The density of CaPd2As2 (I4/mmm) was calculated with UPET 0.3.1 at the PET-OMat-S level for several values of the biaxial strain in the (001) plane, until a value of 7.053 g/cm³ was reached within 0.010 g/cm³. The search is limited to the values -4.5, -3, -1.5 and 0 %, at which calculations can be performed.

The search was started at 0 %, where 6.870 g/cm³ was found. The value obtained so far was too low. Since stretching a crystal usually lowers its density, the search moved to -3 %, which gave 7.057 g/cm³. Agreement within the tolerance was thereby reached after two runs, and the search was ended. Exactly 7.053 g/cm³ would be reached at approximately -2.94 %, as estimated by interpolation between the runs.